Crystals that contain silicon: looking for a chosen minimum optical phonon frequency

Here the task is to find, among 9 crystals that contain silicon, a crystal whose minimum optical phonon frequency is 53.3 cm⁻¹, with a tolerance of 8.0 cm⁻¹. Each candidate is calculated separately with rVV10, running the unnamed code.

For each candidate the bulk modulus is already available from earlier calculations. I list them here.

```
candidate        structure  bulk modulus (GPa)
Cr2SiGeSe6              R3                  38
SiSe2            CdI2 type                  40
SiH22C16Br6N2F2        P-1                  14
SiO2             CdI2 type                  91
ScSiTe3              P-31m                  28
SiS2             CdI2 type                  46
In2SiS3                P-1                  20
Co3IrSi4                R3                 216
Cr2SiGeTe6              R3                  32
```

I rely on a pattern seen earlier for crystals that contain silicon: those with a higher bulk modulus mostly show a higher minimum optical phonon frequency.

1. The first candidate is SiS2. It gives 221.8 cm⁻¹.
2. Since the value lies above the target, I choose a crystal with a lower bulk modulus. This is SiH22C16Br6N2F2 (14 GPa), which gives 23.2 cm⁻¹.
3. From a linear estimate based on the last two results, the target should lie near a bulk modulus of 19 GPa. The closest remaining candidate is In2SiS3 (20 GPa). It gives 33.5 cm⁻¹.
4. That is too low, so I turn to a crystal with a higher bulk modulus: ScSiTe3, at 28 GPa. It gives 54.1 cm⁻¹.

That is within the tolerance, so this is the crystal I was looking for.